Task: find the biaxial strain in the (110) plane that gave Cs2Sn2Br3Cl3 (P4mm) a volume per atom of 36.67 Å³, to within 0.05 Å³. The calculations were done with PBEsol in VASP 6.6.1. The available settings were -0.8, 0, +0.8 and +1.6 %, and no calculations were made between or beyond them.

A first run was made at 0 %. It gave 36.32 Å³.

At this stage the value was too low. It is known that stretching a crystal usually gives it more volume. The search therefore continued with +0.8 %, and the result was 36.65 Å³.

This fell within the tolerance, so the search was complete after two runs.